Problem: at which thickness of a film with (110) faces does the electron affinity of CdS (zinc blende) reach 4.446 eV, within 0.020 eV? We answer this with PW91 calculations in PySCF. Before these calculations, all structures were relaxed with a different method, PBEsol. Calculations are available only at the following settings: 6.2, 8.2, 10.3 and 12.4 Å.

A first calculation at 8.2 Å returns 4.270 eV. Because the result is too low and one run gives no direction, we add a run at 10.3 Å, which yields 4.335 eV.

The direction was right, the distance too short. Going on to 12.4 Å yields 4.448 eV. Here the result meets the target within the tolerance, and the search is complete after three runs.